## Picking a candidate from crystals of two elements by band gap

We are looking among 8 crystals of two elements for one with a band gap of 0.69 eV, give or take 0.10 eV. Candidates are calculated one by one with mBJ in VASP 6.6.1. The crystal structures had been relaxed beforehand with PBE.

The mean atomic mass of each candidate is already known and is listed below.

```
candidate,structure,mean atomic mass (u)
Ta2O5,Cmmm,63.1
GaN,zinc blende,41.9
LaN,rock salt,76.5
ZrO2,fluorite,41.1
SiGe,Pnma,50.4
SiC7,P-43m,14.0
Tl2O3,R-3c,91.4
SiO2,Cc,20.0
```

Among crystals of two elements, those with a higher mean atomic mass mostly have a smaller band gap, judging by earlier results. That shapes which candidate we try. The first candidate is Ta2O5, and its band gap comes out at 3.54 eV. The result is above target, so a higher mean atomic mass is called for. Tl2O3 has 91.4 u and comes out at 0.00 eV. That is too low, so we move to a crystal with a lower mean atomic mass: LaN, at 76.5 u. It gives 0.85 eV. Summary of where the search ended: after three runs, the results and the guiding rule point to a mean atomic mass between 76.5 u and 91.4 u. None of the candidates we have not yet tried sits in that window. For reference, the nearest value we found was 0.85 eV, for LaN.